At which share of Sc replaced by Ti does the lattice parameter a of ScN (rock salt) reach 4.4975 Å, within 0.0020 Å? I answer this question with PBE calculations in VASP 6.6.1. I can only run the calculation at the following settings: 0, 3.7, 6.25 and 12.5 %.

The first run, at 3.7 %, gives 4.5048 Å. That is too high, and a single run does not tell me which way to go, so I make a second run at 12.5 %. It gives 4.4761 Å. Fitting a straight line through the two latest runs, I estimate 5.9 %. At 6.25 %, the closest setting available, the value is 4.4963 Å. That is close enough to the target of 4.4975 Å, and I stop after three runs.